TiSnSe2S2 (Cm): adjusting strain along [100] under uniaxial stress to obtain a required mean nearest-neighbour distance

The aim is to find the strain along [100] under uniaxial stress at which TiSnSe2S2 (Cm) attains a mean nearest-neighbour distance of 2.4861 Å (tolerance 0.0005 Å). Calculations with PBE in VASP 6.6.1 are used to answer this. Results can be obtained at -3.6, -2.4, -1.2 and 0 %. Intermediate or additional settings are not available.

The first run, at -3.6 %, gives 2.4827 Å. At this stage the result is too low. It is known that stretching a crystal usually moves its atoms apart. The search therefore moves to -2.4 %, where the value is 2.4858 Å. This meets the target within the tolerance. The search concludes after two runs.